# Which of the crystals that contain antimony has the Young's modulus I want?

Among 13 crystals that contain antimony I want to find one with a Young's modulus of 249 GPa, within 6 GPa. The Young's modulus is computed with PBE in VASP for one candidate after another. I start from the mean nearest-neighbour distance of the candidates, which is known from earlier calculations:

```
candidate           mean nearest-neighbour distance (Å)
Ru2Sb2TeS (P2_1)                                   2.51
Ba2GdSbO6 (Fm-3m)                                  2.25
RuSb4 (P2_1/c)                                     2.68
Ga3InSb2As2 (Amm2)                                 2.59
AlGaInSb3 (P3m1)                                   2.72
IrSb3 (Im-3)                                       2.65
Li2TaSbO6 (R3)                                     1.98
Al4SbAs3 (Amm2)                                    2.51
Al4SbAs3 (P-43m)                                   2.52
Na2NbSbO6 (R3)                                     2.05
Ca3SbAs (Pmm2)                                     3.00
Al3InSb4 (P-43m)                                   2.73
Cs2Mg2BiSb (P4mm)                                  3.29
```

Earlier results for crystals that contain antimony show that those with a larger mean nearest-neighbour distance mostly have a lower Young's modulus. I use this to guide my choice.

1. Starting with IrSb3, I get 150 GPa.
2. The result is too low. The next candidate should have a smaller mean nearest-neighbour distance, so I take Ba2GdSbO6, with 2.25 Å, and obtain 183 GPa.
3. That is too low, so I turn to a crystal with a smaller mean nearest-neighbour distance: Li2TaSbO6, at 1.98 Å. It gives 246 GPa.

This is close enough to the target of 249 GPa, so I stop here with this crystal after three runs.